Finding the biaxial strain in the (001) plane that gives TaNbP2 (Pc) its wanted volume per atom

This search targets a volume per atom of 14.99 Å³, within 0.05 Å³, for TaNbP2 (Pc). The variable is the biaxial strain in the (001) plane, and PBEsol calculations in VASP supply each value. Runs are available at -3, -1.5, 0, +1.5 and +3 % and at no other settings.

We begin at 0 % and obtain 15.50 Å³. The search now has a value that is too high. Because stretching a crystal usually gives it more volume, it turns to -3 %, and this run produces 15.02 Å³. The value now falls within the tolerance, which ends the search after two runs.